For InAgSe2 (I-42d), the biaxial strain in the (110) plane giving a volume per atom of 27.437 Å³ within 0.020 Å³ is searched for, using PET-OMAD-S as implemented in UPET 0.3.1. The settings considered here are restricted to -0.5, 0, +0.5 and +1 %.

At −0.5 %, a value of 27.180 Å³ is obtained. It is known that stretching a crystal usually gives it more volume. With the current value too low, the calculation was therefore repeated at 0 %, which yielded 27.308 Å³. A straight line through the last two runs reaches the target at about +0.50 %. The nearest available setting, +0.5 %, gives 27.440 Å³. With this value, the target of 27.437 Å³ is met within the tolerance, so the search was ended after three runs.

The following table gathers every run reported here, in order of execution.

```
strain (%)	volume per atom (Å³)
-0.5	27.180
0	27.308
0.5	27.440
```